At what strain along [100] under uniaxial stress is the transverse strain of W3Mo (P2/m) equal to -0.189 %, within 0.040 %? EAM calculations in LAMMPS give the answer. Calculations can be done at -1.5, -0.75, +0.75 and +1.5 % and at no other setting.

At +1.5 % the result is -0.428 %.

+0.75 % comes next, because a crystal that is stretched in one direction usually shrinks across it and the value so far is too low. It gives -0.214 %.

This meets the target of -0.189 % within the tolerance, and the search ends after two runs.